### Minimum direct gap of crystals that contain magnesium: search for a target value

This section searches 11 crystals that contain magnesium for a minimum direct gap of 2.791 eV, within 0.100 eV. Calculations are done individually with VASP, using SCAN. Geometry relaxation had been carried out with PBE and was not repeated here. The following table lists the candidates with their mean atomic masses, which are known beforehand.

```
candidate            mean atomic mass (u)
MgC2 (I4/mmm)                        16.1
CaMgH4 (P2_1/m)                      11.4
Sr3MgNb2O9 (P-3m1)                   41.1
Mg2Zn5CdO8 (R3m)                     38.5
Mg4TeSe3 (P-43m)                     57.7
Ca2Mg4Bi3As (Cm)                     87.9
MgSiN2 (R-3m)                        20.1
MgZn2CdTe4 (Pm)                      97.2
Mg2Sn2PbS5 (I4/mmm)                  65.4
Mg2SiSnN4 (I-4)                      31.4
LaMg2NbO6 (C2/m)                     37.6
```

The selection uses a trend from earlier results for crystals that contain magnesium: where the mean atomic mass is higher, the minimum direct gap is mostly smaller.

First run: Mg2Sn2PbS5, with a minimum direct gap of 0.185 eV. Since the value is below the target, MgC2 is chosen next for its lower mean atomic mass of 16.1 u. It yields 3.854 eV. From a straight line through the two most recent results, the target lies at a mean atomic mass of about 30.4 u. The next run is therefore Mg2SiSnN4 (mean atomic mass 31.4 u), giving 2.735 eV. This meets the target of 2.791 eV, so the search ends with this crystal after three runs.